### Which of the crystals of space group P4/mmm has the density of states near the Fermi level I am after

Goal: among 8 crystals of space group P4/mmm, one with a density of states near the Fermi level of 0.211 states/eV per atom, within 0.010 states/eV per atom. I run PBEsol+D3(BJ) in GPAW on the candidates one after the other. I used structures relaxed beforehand with r2SCAN. For each candidate I already have the mean atomic mass:

```
candidate  mean atomic mass (u)
BiSb                      165.4
MgZnCu6                    58.9
AuSn                      157.8
CaSnPb2                   143.3
Cd2Cu2N                    73.2
CaSnBi2                   144.2
NaLaPb2O6                  67.2
InAu                      155.9
```

For crystals of space group P4/mmm, earlier results suggest that when the mean atomic mass is higher, the density of states near the Fermi level is mostly higher as well. That guides my next pick.

For CaSnBi2, the first candidate, the result is 0.554 states/eV per atom.

Too high. I moved to NaLaPb2O6, whose mean atomic mass is lower (67.2 u), and got 0.206 states/eV per atom.

This is within tolerance, so the search ends here after two runs.